# Controlling the minimum direct gap of Se (P3_221) with the biaxial strain in the (10-10) plane

The question is at which biaxial strain in the (10-10) plane the minimum direct gap of Se (P3_221) reaches 0.59 eV, within 0.02 eV. I answered it with PBE+D3(BJ) calculations in VASP. Calculations can only be done at -3.6, -2.4, -1.2 and 0 %.

I started at -2.4 %, which gives 0.71 eV. Too high, and one result says nothing about the direction. The next run, at -1.2 %, gives 0.59 eV. With this result inside the tolerance, the search is complete after two runs.